Among 12 films that contain arsenic, we seek one whose electron affinity is 4.494 eV, to within 0.040 eV. Runs in GPAW 26.7.0 with HSE06@PBE give the electron affinity candidate by candidate. The crystal structures come from an earlier relaxation with PBEsol.

Each candidate already has a calculated band gap. The values are these:

| candidate | crystal structure | film | band gap (eV) |
|---|---|---|---|
| Ga5InAs6(10-10) | P31m | 6.1 Å | 1.507 |
| Ga5SbAs4(010) | Cm | 8.2 Å | 1.502 |
| Al3SbAsP(010) | Cm | 8.2 Å | 1.717 |
| Ga4Sb2AsP(010) | Cm | 10.3 Å | 1.186 |
| Al5As4P(100) | I-4 | 13.4 Å | 0.743 |
| AlGa2SbAs2(100) | Pmn2_1 | 4.1 Å | 2.183 |
| AlGaInAs3(100) | Imm2 | 8.2 Å | 1.591 |
| MgGeAs2(010) | Pna2_1 | 8.4 Å | 1.666 |
| Al2AsP(11-20) | R3m | 3.9 Å | 2.859 |
| Al3In3SbAs3P2(10-10) | P31m | 12.4 Å | 1.728 |
| BAs(110) | zinc blende | 10.1 Å | 1.147 |
| Al2In3As5(100) | Imm2 | 6.3 Å | 0.973 |

Earlier results for films that contain arsenic show a trend: as the band gap grows, the electron affinity mostly falls. This trend steers the choice of the next candidate.

The first candidate is Al3SbAsP(010), with an electron affinity of 3.990 eV. That is too low, so the next candidate has a smaller band gap: Al2In3As5(100), at 0.973 eV. It gives 4.515 eV. This crystal is the one the search looks for, and the search ends after two runs.